A crystal with a minimum direct gap of 0.8 eV, within 0.1 eV, is sought among 14 crystals of space group P4_2/mnm. One candidate at a time is calculated with PBEsol in FLEUR. Before these calculations, the structures were relaxed with r2SCAN. Below, each candidate is listed with its known mean atomic mass.

| candidate | mean atomic mass (u) |
|---|---|
| BeO | 12.51 |
| Ga3Fe | 66.25 |
| ZnO | 40.69 |
| MgSe | 51.64 |
| InP | 72.90 |
| ZrO2 | 41.07 |
| TiO2 | 26.62 |
| GaN | 41.87 |
| AlP | 28.98 |
| AlSb | 74.37 |
| Ga3Os | 99.85 |
| AlAs | 50.95 |
| MgTe | 75.95 |
| AlN | 20.49 |

We rely on a trend found in earlier results for crystals of space group P4_2/mnm. A higher mean atomic mass there mostly comes with a smaller minimum direct gap. This trend informs which candidate to try. The search starts with AlP, which gives 1.7 eV. The value lies above the target. The next choice is ZrO2, with a higher mean atomic mass of 41.07 u. It gives 3.6 eV. Against expectation, the result for ZrO2 is further from the target. The mean atomic mass gives only a rough guide. Since the value is too high, MgTe is taken next for its higher mean atomic mass of 75.95 u. The result is 2.3 eV. Too high a result calls for a higher mean atomic mass. The candidate Ga3Os, at 99.85 u, gives 0.8 eV. This value is within the tolerance. The search ends with this crystal, after four runs.